Which of 11 gallium vacancies has a defect formation energy of 6.79 eV, to within 0.20 eV? To answer this, the defect formation energy is calculated candidate by candidate with MACE-MPA-0, using MACE.

Values of the outward shift of the neighbours from earlier calculations are available for all candidates and are listed below.

```
candidate,crystal structure,defect,mean outward shift of neighbours (Å)
LiGa4Ru,P4/mmm,"Ga vacancy, cell of 23 atoms",-0.206
Ga5CuSe8,P-42m,"Ga vacancy (site 2 of 2), cell of 27 atoms",0.136
GaBAs2,R3m,"Ga vacancy, cell of 27 atoms",-0.318
GaAlN2,P3m1,"Ga vacancy (site 1 of 2), cell of 31 atoms",0.162
Ga6AsP5,P3m1,"Ga vacancy (site 6 of 6), cell of 35 atoms",-0.321
AlGa2N3,Cm,"Ga vacancy (site 1 of 4), cell of 23 atoms",0.184
ZnGa2O4,spinel,"Ga vacancy, cell of 27 atoms",0.185
Ga4AsP3,P-43m,"Ga vacancy, cell of 31 atoms",-0.180
Be4GaRe,F-43m,"Ga vacancy, cell of 23 atoms",-0.011
Ga7As3P4,R3,"Ga vacancy (site 3 of 3), cell of 41 atoms",-0.096
GaInN2,P3m1,"Ga vacancy, cell of 35 atoms",0.251
```

The choice of candidate follows a trend seen in earlier results for gallium vacancies: where the outward shift of the neighbours is larger, the defect formation energy is mostly higher as well.

The calculation for the Ga vacancy in GaBAs2, the first candidate, yields 0.98 eV. This is too low, so the next candidate should have a larger outward shift of the neighbours. We choose the Ga vacancy in GaAlN2, whose outward shift of the neighbours is 0.162 Å, and obtain 6.68 eV. Since the value falls inside the tolerance, the search ends here with this crystal as the one sought.